The workflow calculates the change in volume per atom of 14 point defects in crystals that contain molybdenum, one at a time. It stops when a result lies within 0.10 % of 0.95 %. The calculations use PBE+D3(BJ) in VASP 6.6.1. Each candidate has a distance to the site's neighbours from earlier calculations. These values are collected in the following table.

\begin{tabular}{lrrr}
\hline
candidate & crystal structure & defect & mean distance to neighbours (Å) \\
\hline
W3MoSe8 & Pmm2 & Bi-doped, cell of 24 atoms & 2.8716 \\
TaMoSe3S & P3m1 & 16.7\% Cl, +1\% biaxial strain in the (0001) plane & 2.5456 \\
MoTeSe & R3m & S-doped, cell of 48 atoms & 2.4028 \\
W3MoSe6S2 & P3m1 & 16.7\% As & 2.5855 \\
WMoS4 & P-6m2 & Fe-doped, +2\% biaxial strain in the (0001) plane, cell of 24 atoms & 2.3428 \\
WMo3Se5S3 & P3m1 & As-doped, cell of 36 atoms & 2.5342 \\
Mo4Te3S5 & Cm & 12.5\% Sc & 2.6073 \\
W3MoTe2Se6 & P3m1 & Sb-doped, cell of 48 atoms & 2.7708 \\
MoTeS & Pm & 12.5\% Bi & 2.8576 \\
WMo3Se2S6 & P3m1 & 16.7\% N & 1.9929 \\
NbW2MoSe8 & Pmm2 & S-doped, cell of 24 atoms & 2.4105 \\
VMoTeS3 & P3m1 & In-doped, cell of 24 atoms & 2.4786 \\
WMoTeS3 & P3m1 & Nb-doped, −1.5\% biaxial strain in the (0001) plane, cell of 24 atoms & 2.5940 \\
TaWMo2Se8 & P3m1 & Sb-doped, cell of 36 atoms & 2.9164 \\
\hline
\end{tabular}

The choice of candidates is guided by earlier results for point defects in crystals that contain molybdenum. In these, the change in volume per atom is mostly larger when the distance to the site's neighbours is larger. The first calculation is for Fe-doped WMoS4. The change in volume per atom is -0.53 %. This result is too low. The next candidate therefore has a larger distance to the site's neighbours. It is Mo4Te3S5 with 12.5% Sc, with a distance to the site's neighbours of 2.6073 Å. Its result is 0.88 %. Its result matches the target of 0.95 % within the tolerance. This crystal is the one sought.